The task is to find, among 8 crystals of space group P-31m that contain nitrogen, a crystal whose elastic constant C44 is 195 GPa to within 2 GPa. The elastic constant C44 is computed with MACE-MPA-0 in MACE 0.3.16, one crystal after another. Before starting, it helps to collect what earlier calculations tell us about the mean nearest-neighbour distance of each candidate:

| candidate | mean nearest-neighbour distance (Å) |
|---|---|
| Mn2FeC6N6 | 1.374 |
| Mo2N | 2.105 |
| W2N | 2.122 |
| Ti6NO2 | 2.078 |
| Cr2N | 1.921 |
| Ta2N | 2.160 |
| Mn2N | 1.942 |
| HfW5N6 | 2.185 |

Earlier results for crystals of space group P-31m that contain nitrogen show that those with a larger mean nearest-neighbour distance mostly have a higher elastic constant C44. We use this to decide which candidate to try next. The first calculation, for Mn2FeC6N6, gives 62 GPa. With the value too low, the next choice is HfW5N6, which has a larger mean nearest-neighbour distance of 2.185 Å and gives 195 GPa. This is the crystal that meets the target of 195 GPa, so the search is complete.